Target: a minimum direct gap of 2.00 eV, within 0.10 eV, from a pool of 12 crystals that contain aluminium. Each run covers one candidate, using r2SCAN in VASP 6.6.1. Before these calculations, the crystal structures were relaxed with PBE.

Below, every candidate appears with its known mean atomic mass.

```
candidate    structure  mean atomic mass (u)
LaTa2AlO8           C2                  54.6
AlGa3O6             R3                  33.2
AlH3              Pnnm                   7.5
AlGa2In2Sb5       Imm2                 100.5
AlGaIn2As4        Pmm2                  78.3
Sc2AlBiO6           R3                  42.2
Mg2Al2O5           P-1                  20.3
VAlSn2O8           I-4                  36.9
Al6GaAs6P         Imm2                  50.9
HfAl2CdO6        P-3m1                  44.1
Sc3AlIn2N6        P3m1                  39.6
AlGaInAs3           Cm                  72.7
```

Earlier results for crystals that contain aluminium show that those with a higher mean atomic mass mostly have a smaller minimum direct gap. This guides the choice of candidates.

Starting from AlH3, the calculated minimum direct gap is 3.92 eV.

Above target, so we choose a higher mean atomic mass. HfAl2CdO6 (44.1 u) gives 2.34 eV.

A straight line through the last two results puts the target at a mean atomic mass of about 52.0 u. Of the candidates left, Al6GaAs6P comes nearest with 50.9 u, and it gives 1.76 eV.

The search ends without a match. Going by the results so far and the rule that guided the search, the wanted crystal should have a mean atomic mass between 44.1 u and 50.9 u, but none of the untried candidates falls in that range. The closest result came from Al6GaAs6P, at 1.76 eV.